Screening of crystals of space group P2/m for a target maximum zone-centre phonon frequency without LO shift

It was to be determined which of 10 crystals of space group P2/m has a maximum zone-centre phonon frequency without LO shift of 624 cm⁻¹ within 20 cm⁻¹. Candidates were calculated one after the other using UPET at the PET-OMAD-S level.

For all candidates, the mean atomic mass was known beforehand. The values are given below.

| candidate | mean atomic mass (u) |
|---|---|
| Hf5Nb3N8 | 80.20 |
| SrHf5 | 163.34 |
| Au3PtSn4 | 157.60 |
| Li2ScTaS4 | 46.00 |
| WMo3N4 | 65.96 |
| TiNbMo4 | 87.43 |
| ScTaMo2 | 104.45 |
| Zn3Ga3Pt4 | 118.56 |
| Y6ScAlN8 | 44.84 |
| Ta5Nb | 166.28 |

The selection is guided by earlier results for crystals of space group P2/m, in which a higher mean atomic mass mostly went with a lower maximum zone-centre phonon frequency without LO shift. The calculations began with Ta5Nb, whose maximum zone-centre phonon frequency without LO shift came out as 166 cm⁻¹. The value falls short of the target. Accordingly, Li2ScTaS4, whose mean atomic mass is lower at 46.00 u, was calculated next and yielded 383 cm⁻¹. Since the last result was too low, a candidate with a lower mean atomic mass was taken. For Y6ScAlN8 (44.84 u), 605 cm⁻¹ was obtained. The target of 624 cm⁻¹ is thus met within the tolerance, and the search is concluded after three runs.